Using VASP with SCAN, I determine at which biaxial strain in the (110) plane the band gap of MgZnTe2 (P-4m2) is 1.756 eV, to within 0.008 eV. I took the crystal structures from a previous relaxation with PBE. The set of settings I can compute is fixed to 0, +0.8, +1.6 and +2.4 %, and no other setting can be checked.

At 0 %, the first calculation yields 1.858 eV. Because the starting setting was already at the edge of the range and its result was too high, the search can only move in one direction. I take +1.6 % and obtain 1.757 eV. This is close enough to 1.756 eV, so no further run is needed.